**Finding the biaxial strain in the (001) plane that gives RbAgO (I4/mmm) the minimum direct gap we want**

We now use VASP 6.6.1 and r2SCAN to find out at what biaxial strain in the (001) plane the minimum direct gap of RbAgO (I4/mmm) comes to 1.845 eV, allowing a tolerance of 0.005 eV. We are limited to a fixed set of settings here, namely -1.5, -1, -0.5 and 0 %, so no other values can be chosen.

Starting at -1 %, we obtain 1.907 eV.

This is above the target. To see which way to move, we need a second run, so we try -0.5 % and get 1.877 eV.

Using a linear estimate based on the last two runs, the target should lie at about +0.03 %. We try 0 %, the nearest available setting, which gives 1.842 eV.

This lies within the tolerance, so the search is finished after three runs.

The table below lists every run described above, in the order in which they were carried out.

\begin{tabular}{lr}
\hline
strain (\%) & minimum direct gap (eV) \\
\hline
-1 & 1.907 \\
-0.5 & 1.877 \\
0 & 1.842 \\
\hline
\end{tabular}